Which of these 11 crystals that contain scandium reaches a formation energy of −2.32 eV/atom? A miss of up to 0.10 eV/atom is allowed. We compute the formation energy of one candidate after another, using LDA in CP2K. The table shows the volume per atom for every candidate, taken from earlier calculations.

\begin{tabular}{lrr}
\hline
candidate & structure & volume per atom (Å³) \\
\hline
Y2Sc5GaN8 & C222 & 11.576 \\
Sc2GaInO6 & R-3 & 11.109 \\
MgScGaO4 & Imma & 10.964 \\
ScGaTe2H2 & Pmm2 & 17.390 \\
Sc2GaN3 & P-3m1 & 10.334 \\
YSc4N5 & C2/m & 11.515 \\
ScGaGeTe4 & R3m & 26.802 \\
YSc4AlN6 & Cm & 10.959 \\
Sc2BN3 & P3m1 & 11.189 \\
ScInP2 & P4/mmm & 19.141 \\
ScSbTe2Se & C2/m & 28.082 \\
\hline
\end{tabular}

We use a rule from earlier results for crystals that contain scandium. A larger volume per atom usually comes with a higher formation energy. This guides the choice. Start with MgScGaO4. The calculated formation energy is −2.95 eV/atom. The value falls short. We choose ScGaTe2H2 next, since its volume per atom, 17.390 Å³, is larger. It gives −0.46 eV/atom. The last two results, joined by a straight line, point to a volume per atom of roughly 12.590 Å³. Next: Y2Sc5GaN8 (11.576 Å³), result −1.99 eV/atom. Too high. The next candidate should have a smaller volume per atom. We take Sc2GaInO6 (11.109 Å³), which gives −2.91 eV/atom. Too low. The next candidate should have a larger volume per atom. We take YSc4N5 (11.515 Å³), which gives −2.32 eV/atom. That is the crystal we wanted. It took five runs.